Screening crystals of the Cu3Au type that contain tin for a target bulk modulus

The aim is to identify which of 10 crystals of the Cu3Au type that contain tin has a bulk modulus of 109 GPa, within 5 GPa. The bulk modulus is calculated for one candidate at a time, using PBEsol in Quantum ESPRESSO 7.5. The table below lists the previously calculated volume per atom for each of the candidates.

| candidate | volume per atom (Å³) |
|---|---|
| La3Sn | 30.226 |
| Ti3Sn | 17.365 |
| Pd3Sn | 15.714 |
| Ag3Sn | 18.028 |
| Cu3Sn | 13.856 |
| YSn3 | 24.958 |
| SnPb3 | 29.053 |
| LaSn3 | 26.467 |
| Pt3Sn | 16.020 |
| AuSn3 | 23.590 |

Previous calculations on crystals of the Cu3Au type that contain tin show a tendency for the bulk modulus to be lower when the volume per atom is larger. This tendency informs the choice of the next candidate.

For Cu3Sn, the first crystal considered, the calculation gives 131 GPa.

This is too high, so a crystal with a larger volume per atom is chosen next: Pt3Sn, with a volume per atom of 16.020 Å³. It gives 233 GPa.

The calculation for Pt3Sn moves the result away from the target. Since this contradicts the rule of thumb, the volume per atom cannot be the only relevant factor. The search proceeds with the remaining candidates. As the result is too high, a candidate with a larger volume per atom is taken next. For SnPb3 (29.053 Å³), the calculation gives 50 GPa.

A linear estimate from the two most recent results puts the target near a volume per atom of 24.851 Å³. The nearest remaining candidate is YSn3 (24.958 Å³), which yields 66 GPa.

Being below the target, this result points to a crystal with a smaller volume per atom. Ag3Sn, whose volume per atom is 18.028 Å³, gives 106 GPa.

This is the crystal that was sought, and the search concludes here.